## Candidates with a given elastic constant C11 from crystals that contain hafnium

The target is an elastic constant C11 of 479.1 GPa, with a tolerance of 10.0 GPa, among 10 crystals that contain hafnium. Each candidate is calculated in turn with MACE-MPA-0 in MACE.

Earlier calculations give the volume per atom for every candidate, as listed here.

| candidate | structure | volume per atom (Å³) |
|---|---|---|
| Hf4TiCN4 | R3m | 11.42 |
| BaHfAl4 | F-43m | 20.73 |
| HfCu | CsCl type | 16.86 |
| HfNb2CN2 | I4mm | 11.37 |
| BaCaHf2O6 | P4/mmm | 14.33 |
| HfO2 | P4_2/nmc | 11.25 |
| Sc2Hf3C4O | R3m | 12.54 |
| HfAu2PbO4 | P-3m1 | 16.08 |
| Zr3HfW2N6 | P-3m1 | 11.62 |
| Zr2HfCN2 | P3m1 | 12.28 |

Among crystals that contain hafnium, a larger volume per atom has mostly gone with a lower elastic constant C11 in earlier results, and the search uses this as a guide.

For BaHfAl4, the first candidate, the result is 122.8 GPa. With the result too low, Zr2HfCN2 follows, having a smaller volume per atom of 12.28 Å³. It gives 472.5 GPa. This crystal is the one that was looked for, found after two runs.